Let us find the biaxial strain in the (0001) plane at which GaAlN2 (P3m1) reaches a minimum direct gap of 4.299 eV, to within 0.030 eV. We try settings one at a time, calculating each with GPAW 26.7.0 at the GLLB-SC level. The atomic positions and cell shapes were taken from a relaxation with PBEsol. For this exercise, a calculation can be done at 0, +0.8, +1.6 and +2.4 %, but not in between or beyond these values.

Our first try is at 0 %, and it comes out at 4.434 eV. We began at one end of the range and got a value above the target. The search can only continue in one direction now. Trying +1.6 % gives 4.250 eV. Drawing a straight line through the last two points, we expect the target near +1.17 %. We run the closest setting, +0.8 %, and get 4.387 eV. The target of 4.299 eV lies between the results for +0.8 % and +1.6 %, which are neighbours among the available settings, but neither result is within the tolerance. The closest is +1.6 %, with 4.250 eV. A straight line between the two results would reach the target at about +1.31 %.

For reference, here are all the runs from this exercise, in the order they were carried out.

```
strain (%)  minimum direct gap (eV)
0                             4.434
1.6                           4.250
0.8                           4.387
```